Calculations with LDA in CP2K 2026.2 are used to locate the pressure at which the maximum atomic spin moment of Mn3CoSi4 (R3) reaches 0.59 μB to within 0.01 μB. Relaxation of the crystal structures had been carried out earlier, with PBE. Runs are limited to 0, 2, 4 and 8 GPa, and no intermediate settings are available.

Starting at 0 GPa, we obtain 0.75 μB. At the extreme setting used first, the value was too high. Settings on one side are therefore the only ones left, and 2 GPa was tried next. It gave 0.70 μB. From the last two runs, a linear estimate puts the target at roughly 6.4 GPa. The run at 8 GPa, the nearest available setting, gives 0.59 μB. With this, the target of 0.59 μB is met within the tolerance, and the search stops here.

A summary of these runs, in the order in which they were performed, is given in the following table.

| pressure (GPa) | max. spin moment of an atom (μB) |
|---|---|
| 0 | 0.75 |
| 2 | 0.70 |
| 8 | 0.59 |